For 9 crystals of space group R3m that contain phosphorus, the band gap is computed one by one with PW91 using SIESTA 5.4.2, until a value of 1.4 eV within 0.1 eV is found. All crystal structures had first been relaxed with PBE before the values were calculated. The following table gives the mean atomic mass, already known, for every candidate.

| candidate | mean atomic mass (u) |
|---|---|
| In2AsP | 83.88 |
| GaInP2 | 61.62 |
| Ga5As2P3 | 59.14 |
| Al2AsP | 39.96 |
| Ga4As3P | 66.83 |
| Al2SbP | 51.67 |
| AlInP2 | 50.94 |
| CdSnBiP | 117.77 |
| VWPC | 69.44 |

In earlier results for crystals of space group R3m that contain phosphorus, the mean atomic mass and the band gap mostly change in opposite directions: a higher mean atomic mass is accompanied by a smaller band gap. The choice of candidates follows this trend.

Starting with GaInP2, the result is 0.6 eV.

The value falls short of the target. Next, Al2AsP is chosen for its lower mean atomic mass (39.96 u), and 1.4 eV is obtained.

This crystal is accordingly taken as the one that was looked for, and no further crystals are examined.